**Adjusting the lattice parameter a of GaIn3TeSe3 (P3m1) by pressure**

At which pressure does GaIn3TeSe3 (P3m1) attain a lattice parameter a of 3.9696 Å, within a tolerance of 0.0030 Å? Calculations with PBE+D3(BJ) in VASP are used to answer this. Runs can be carried out at 0, 0.5, 1 and 2 GPa only.

The search begins at 0 GPa, where the result is 4.0368 Å.

The present value is too high. As pressure usually shortens the lattice parameters, the appropriate next setting is 0.5 GPa. The calculation at this setting gives 4.0179 Å.

A straight line through the last two runs reaches the target at about 1.78 GPa. The nearest available setting is 2 GPa, which gives 3.9681 Å.

This result is within the tolerance, and the search ends after three runs.

The runs described above are listed below in the order in which they were performed.

| pressure (GPa) | a (Å) |
|---|---|
| 0 | 4.0368 |
| 0.5 | 4.0179 |
| 2 | 3.9681 |